Which of 12 crystals that contain cadmium has a maximum zone-centre phonon frequency without LO shift of 311.38 cm⁻¹, within 30.00 cm⁻¹? To answer this, the candidates are calculated one at a time with MACE-MPA-0 in MACE.

For each candidate, the bulk modulus is already known from earlier calculations. The following table gives these values.

<table>
<tr><th>candidate</th><th>bulk modulus (GPa)</th></tr>
<tr><td>Na2CdSiO4 (C222_1)</td><td>63.94</td></tr>
<tr><td>CaTiCd4Sb4 (P2/m)</td><td>42.87</td></tr>
<tr><td>ZnGa2In2CdO8 (Pm)</td><td>141.65</td></tr>
<tr><td>Cd3Hg2Te5 (R3m)</td><td>34.54</td></tr>
<tr><td>AlCd2Cu (Pm)</td><td>57.87</td></tr>
<tr><td>ScCdSbS (R3m)</td><td>33.29</td></tr>
<tr><td>ZnCd2O3 (Immm)</td><td>136.42</td></tr>
<tr><td>Ga2CdO4 (I-4)</td><td>71.40</td></tr>
<tr><td>MgSc4CdO8 (F-43m)</td><td>134.50</td></tr>
<tr><td>Mg2Zn3CdS6 (P3m1)</td><td>59.95</td></tr>
<tr><td>Cd2Ge2Sb3P (C2)</td><td>39.65</td></tr>
<tr><td>Sc2CdSi2O8 (P-3c1)</td><td>83.75</td></tr>
</table>

The choice is guided by earlier results. For crystals that contain cadmium, those with a higher bulk modulus mostly show a higher maximum zone-centre phonon frequency without LO shift.

Sc2CdSi2O8 is the first candidate. Its maximum zone-centre phonon frequency without LO shift is 1042.83 cm⁻¹. This lies above the target. A crystal with a lower bulk modulus is tried next: ScCdSbS, at 33.29 GPa. The result is 313.73 cm⁻¹. This is the crystal that was looked for. The search ends here.